The aim is to find the number of layers at which SnSe2 (CdI2 type) has an ionisation energy of 5.96 eV, to within 0.01 eV. Each run uses PBE+D3(BJ) in GPAW 26.7.0. Only the settings 1, 2, 3 and 5 layers can be computed.

The search begins at 5 layers, which gives 5.82 eV.

A value too low at the extreme setting leaves settings on one side only. Of these, 2 layers comes next. Its result is 5.93 eV.

The value moved toward the target without reaching it, so the search continues to 1 layer. There the result is 5.96 eV.

This is within the tolerance, and the search ends.

The following table summarises each run in turn, from first to last.

```
layers  ionisation energy (eV)
5                         5.82
2                         5.93
1                         5.96
```